Search over pressure for a target change in volume per atom in Zn8SeS7 (P3m1)

Sought here is the pressure at which Zn8SeS7 (P3m1) attains a change in volume per atom of -6.3 %, within 0.5 %, as calculated with MACE-MPA-0 in MACE 0.3.16. At present, runs can be set up at 5, 10, 15 and 20 GPa only.

A first run at 20 GPa results in -16.9 %. Because the opening run already used the outermost setting and came out too low, the search could move in one direction only. The next run used 15 GPa, with the result -13.9 %. Drawing a straight line through the last two results puts the target near 2.3 GPa, so the next run is at 5 GPa. It gives -6.1 %. With this, the search is complete after three runs.